The aim here is to find the strain along [1-100] under uniaxial stress at which TaVMoC2 (R3m) has a density of 10.04 g/cm³, within 0.01 g/cm³. The density was calculated with PET-OMat-S in UPET. The setting can take only the values 0, +1.5, +3 and +4.5 %, and no other values were available for the calculations.

Starting at 0 %, we obtain 10.12 g/cm³.

Our value is too high. We know that stretching a crystal usually lowers its density, so the next setting to try is +1.5 %, and it yields 10.04 g/cm³. This is within the tolerance, so the search is complete.